Among 12 crystals that contain silicon, we want one whose density is 4.02 g/cm³, within 0.10 g/cm³. The density is calculated for each candidate in turn, with PBE+D3 in CP2K. For reference, the known values of mean atomic mass are:

```
candidate  structure  mean atomic mass (u)
Si3GeO8         P2/m                 23.74
SiGe2SnO8       Pmmm                 35.00
Si2N2O        Cmc2_1                 20.04
SiGeO4          Pmmm                 27.45
SnGeSiC         Pmm2                 57.86
SiO2          P3_121                 20.03
La6ZnSiC2     P4/mmm                 95.09
CaSi            Cmcm                 34.08
SiO2          P3_221                 20.03
Mg4SiSnO8      F-43m                 26.57
CaGaSiH         P3m1                 34.72
Si3Sb2O9      P6_3/m                 33.70
```

Earlier work on crystals that contain silicon gives a useful rule of thumb: higher mean atomic mass, mostly higher density. That is what steers the next pick.

Starting with SiO2 (P3_221), we get a density of 2.64 g/cm³.

Too low. Next is SiGe2SnO8, whose mean atomic mass is higher at 35.00 u, and it gives 5.78 g/cm³.

The straight line through the two most recent results hits the target at about 26.61 u in mean atomic mass. Nearest remaining is Mg4SiSnO8, at 26.57 u, giving 4.09 g/cm³.

The search is done, since this crystal is the match. Total: three runs.